Among 9 crystals of space group P6_3mc that contain sulfur, a crystal with a minimum direct gap of 2.8 eV, within 0.1 eV, was sought. Candidates were calculated one after another with HSE06 in VASP 6.6.1. The geometries used here came from an earlier relaxation with PBEsol. Each candidate was listed with its mean atomic mass, which was known beforehand.

```
candidate  mean atomic mass (u)
Cd2SeS                    83.96
CdS                       72.23
Zn3SeS2                   56.54
Zn2SeS                    60.45
Cd2TeS                    96.12
Zn2TeS                    72.60
Mg2SeS                    39.91
Mg2TeS                    52.07
ZnS                       48.72
```

Earlier results for crystals of space group P6_3mc that contain sulfur had shown that those with a higher mean atomic mass mostly had a smaller minimum direct gap. This guided the choice of candidates.

Calculation began with Zn2TeS, whose minimum direct gap came out at 1.3 eV. A result that low called for a lower mean atomic mass. The next candidate, ZnS, with a mean atomic mass of 48.72 u, gave 3.5 eV. A linear estimate from the last two results placed the target near a mean atomic mass of 56.32 u. The closest remaining candidate was Zn3SeS2, at 56.54 u, which gave 2.9 eV. This crystal met the tolerance, and the search stopped after three runs.